### Which of the crystals of space group Fm-3m reaches the wanted transverse speed of sound

The question here is which of 11 crystals of space group Fm-3m has a transverse speed of sound of 5.07 km/s, within 0.10 km/s. The transverse speed of sound was calculated with LDA in GPAW, for one candidate at a time. Earlier calculations give the mean nearest-neighbour distance of every candidate. These values are collected in the table below.

```
candidate  mean nearest-neighbour distance (Å)
Ba2TiSnO6                                2.144
Cs2NaBiF6                                2.415
KScTi2O6                                 2.057
Sr2ZrSnO6                                2.184
Rb2TeCl6                                 2.730
K2TeCl6                                  2.715
Cs2TeCl6                                 2.751
TiTaRh6                                  2.688
Cs2NbSbO6                                2.185
Ba2NbAlO6                                2.123
Li3Ga                                    2.684
```

Among crystals of space group Fm-3m, a larger mean nearest-neighbour distance mostly goes with a lower transverse speed of sound, according to earlier results. This guides which candidate to try next.

Starting with Ba2NbAlO6, we obtain a transverse speed of sound of 4.11 km/s.

The value lies below the target. A crystal with a smaller mean nearest-neighbour distance is therefore next: KScTi2O6, whose mean nearest-neighbour distance is 2.057 Å. It gives 5.12 km/s.

This crystal therefore meets the requirement, and no further candidates need to be calculated.